## Finding the strain along [0001] under uniaxial stress at which Zn2SeS (R3m) reaches a target mean nearest-neighbour distance

The question addressed here is which strain along [0001] under uniaxial stress brings the mean nearest-neighbour distance of Zn2SeS (R3m) to 2.3542 Å, to within 0.0007 Å, and it is answered by a series of PBEsol calculations with VASP 6.6.1. Runs are available at -0.8, 0, +0.8 and +1.6 % and at no other setting.

We begin at 0 %, where the calculation yields 2.3503 Å. As the current result is too low and stretching a crystal usually moves its atoms apart, the search continues on the side this indicates, with +1.6 %. That run gives 2.3592 Å. A straight line through the last two runs reaches the target at about +0.70 %. The nearest available setting is +0.8 %, and there the calculation gives 2.3546 Å. That is close enough to the target, so the search stops at this point, having taken three runs.